One candidate at a time, AM05 calculations in SIESTA give the band gap of 15 crystals that contain nitrogen, until one reaches 0.69 eV within 0.10 eV. The crystal structures were relaxed beforehand with a different method, PBEsol. The mean atomic mass of each candidate is already known and is listed below.

```
candidate  structure  mean atomic mass (u)
GaAl3N4         P3m1                    26
YScAlN3         Imm2                    34
Si3Pb3N8          R3                    58
Nb4N3         I4/mmm                    59
HfTi2N3        P-3m1                    53
AlGa3InN5       P2/m                    42
B3AsN2         I-4m2                    23
Al2GaP2N        Imm2                    33
HfZnN2      I4_1/amd                    68
Hf8B3NO4        R-3m                    96
GaAl3N4        P-43m                    26
Si3N4         P6_3/m                    20
Zr4HfVN6          Pm                    57
Ti3GeN4O2         P1                    30
InN         P6_3/mmc                    64
```

In crystals that contain nitrogen, the band gap is mostly smaller when the mean atomic mass is higher, as earlier results show. The search uses this trend to pick candidates.

The search starts with Ti3GeN4O2, which gives 2.18 eV.

Too high. The next candidate, HfTi2N3, has a higher mean atomic mass of 53 u and gives 0.00 eV.

The linear estimate from the last two results is a mean atomic mass of about 46 u. The closest remaining candidate is AlGa3InN5, with 42 u. It gives 0.56 eV.

Linear estimate from the last two results: a mean atomic mass of about 39 u. Nearest candidate left: YScAlN3, with 34 u, giving 0.42 eV.

Contrary to the rule of thumb, YScAlN3 lies further from the target, which shows that mean atomic mass alone does not decide. The search goes on. With the value too low, Al2GaP2N follows, with a lower mean atomic mass of 33 u. It yields 0.79 eV.

The result is close enough to the target, and the search stops at this crystal.